For LaTaSi2O8 (I-4m2), which pressure gives a volume per atom of 11.52 Å³, within 0.02 Å³? I find out by running r2SCAN calculations in the unnamed code. Keep in mind that the calculations cover just 0, 2.5, 5 and 7.5 GPa. Values in between were not computed.

At 0 GPa, the first result is 11.80 Å³. With the value too high, I look at what we know: pressure lowers the volume per atom. This points me to 2.5 GPa, and that run gives 11.66 Å³. By a straight line through the two most recent points, the target lies at about 5.0 GPa. At 5 GPa, the closest setting I can use, I get 11.52 Å³. This meets the target of 11.52 Å³ within the tolerance, and the search stops.